The aim is to find the biaxial strain in the (0001) plane at which the band gap of WS2 (P6_3/mmc) reaches 1.377 eV, within 0.004 eV. This is determined with GLLB-SC calculations in GPAW. Before the calculations, the structures were relaxed using PBE+D3(BJ). Runs are available at -0.8, 0, +0.8 and +1.6 % and at no intermediate or further settings.

The run at 0 % is the first and gives 1.364 eV. Because the value is too low and one point does not give the direction, the next run is at +0.8 %. The result is 1.356 eV.

A straight line through the last two runs reaches the target at about -1.30 %. The nearest available setting is -0.8 %, which gives 1.379 eV. This is sufficiently close to the target of 1.377 eV, so the search ends after three runs.

For reference, the runs described above are collected in the table below in the order in which they were made.

| strain (%) | band gap (eV) |
|---|---|
| 0 | 1.364 |
| 0.8 | 1.356 |
| -0.8 | 1.379 |